Using VASP with r2SCAN, several runs were made to find the strain along [001] under uniaxial stress at which CdSe (rock salt) has a transverse strain of 0.23 %, allowing a difference of 0.04 %. No settings other than -1.5, -0.75, +0.75 and +1.5 % can be used in the calculations.

The first run, at -1.5 %, gives 0.43 %.

At this stage the value is too high. Since a crystal that is stretched in one direction usually shrinks across it, the search moved to -0.75 %, and the calculation there gave 0.21 %.

The result is within the tolerance, so the search is complete after two runs.